Selecting one of the crystals of three elements by mean nearest-neighbour distance

I looked among 16 crystals of three elements for a mean nearest-neighbour distance of 2.0489 Å, within 0.0300 Å. The mean nearest-neighbour distance was calculated for one candidate after another, with rev-vdW-DF2 in VASP.

The mean atomic mass of each candidate is already known and is listed below.

| candidate | structure | mean atomic mass (u) |
|---|---|---|
| VReSe4 | P-6m2 | 92.2 |
| Sc2Te2S | Cm | 75.4 |
| ZrHfCl6 | P-31m | 60.3 |
| HgCdTe2 | C2/m | 142.1 |
| Bi4Te3O3 | R3m | 126.7 |
| TiReS4 | P-3m1 | 60.4 |
| Hf2InN | P6_3/mmc | 121.5 |
| ZnSnN2 | P2_1/c | 53.0 |
| GeSnO2 | P2_1/m | 55.8 |
| ZnSiF6 | P4/mmm | 25.9 |
| AlPSe3 | R-3 | 59.0 |
| In2PN | P3m1 | 68.7 |
| ReSnSe4 | P3m1 | 103.5 |
| MnBiO3 | C2/m | 62.4 |
| NbMo3Te8 | P-6m2 | 116.8 |
| NiPTe3 | C2/m | 94.5 |

For crystals of three elements, earlier results indicate that a higher mean atomic mass mostly goes with a larger mean nearest-neighbour distance, and I chose the candidates with this in mind.

The first candidate is Hf2InN, and its mean nearest-neighbour distance comes out as 2.4494 Å.

Too high, so I looked for a lower mean atomic mass and took Sc2Te2S (75.4 u). The result is 2.7069 Å.

The result for Sc2Te2S moved away from the target, against the rule of thumb, so the mean atomic mass is not all that counts. I continue the search. Since the result is too high, the next candidate has a lower mean atomic mass. I chose ZnSiF6 (25.9 u), which gives 1.7656 Å.

A straight line through the last two results puts the target at a mean atomic mass of about 40.8 u. Of the remaining candidates, ZnSnN2 comes closest (53.0 u), and it gives 2.0430 Å.

So this is the crystal that the search was meant to find, reached after four runs.